I wanted to find the biaxial strain in the (001) plane at which SiGeO4 (Cmmm) has a static permittivity of 11.34 (tolerance 0.05), so I ran VASP with PBEsol at several settings. Of all the settings, only -2.25, -1.5, -0.75 and 0 % are open to me for runs.

Starting at -0.75 %, I got a value of 11.79.

Since the value was too high and one run says nothing about the direction, I checked -2.25 % too and found 11.23.

The results at -2.25 % and -0.75 % enclose the target, and a run at -1.5 % between them gave 11.47.

I ended without a setting that works. -2.25 % and -1.5 % are adjacent settings whose results bracket 11.34, yet both miss the tolerance. -2.25 % comes closest at 11.23, and interpolating linearly puts the target near -1.91 %.